**Screening crystals of four elements for a specified mean nearest-neighbour distance**

The aim is to find, among 12 crystals of four elements, one with a mean nearest-neighbour distance of 2.82 Å, within 0.04 Å. Candidates are calculated one by one with PBE+D3(BJ) in VASP 6.6.1. The table below lists the mean atomic mass already known for each candidate.

| candidate | structure | mean atomic mass (u) |
|---|---|---|
| La3ScGa2Te9 | P31m | 116.6 |
| FeRuTeC | Pmn2_1 | 74.1 |
| Mo2TeSeS2 | R3m | 77.1 |
| VWTe2S2 | P-6m2 | 92.4 |
| Al3SbAsP | P3m1 | 51.4 |
| Al2B2AsN3 | R3m | 24.1 |
| Bi2Sb2Te3Se3 | Pm | 128.1 |
| AlSbTe2Se | R3m | 96.6 |
| GaAsSe2S2 | Pm | 61.1 |
| HfTaPtSe6 | Cm | 114.3 |
| ZrHfBr3Cl3 | P31m | 77.0 |
| KCuH2O2 | C2 | 22.8 |

Among crystals of four elements, a higher mean atomic mass mostly goes with a larger mean nearest-neighbour distance, according to earlier results. The search uses this.

Starting with Mo2TeSeS2 gives a mean nearest-neighbour distance of 2.48 Å. The result falls short of the target. Next is a crystal with a higher mean atomic mass, AlSbTe2Se (96.6 u), which gives 2.81 Å. It matches the target of 2.82 Å. Search complete after two runs.